**The biaxial strain in the (10-10) plane at which Mg2Ni (P6_222) reaches a given volume per atom**

Let us ask at what biaxial strain in the (10-10) plane the volume per atom of Mg2Ni (P6_222) equals 16.07 Å³, allowing a tolerance of 0.05 Å³. The answer comes from calculations with PBEsol, made in the unnamed code. For this question the available settings are -2.4, -1.2, 0, +1.2 and +2.4 %, and the answer must be drawn from among them.

The search starts at 0 %, where the calculation gives 16.62 Å³. The value so far is too high. Since stretching a crystal usually gives it more volume, the next setting lies on the side that corrects this, and it is −2.4 %. It gives 16.09 Å³. The result meets the target of 16.07 Å³ within the tolerance, which ends the search after two runs.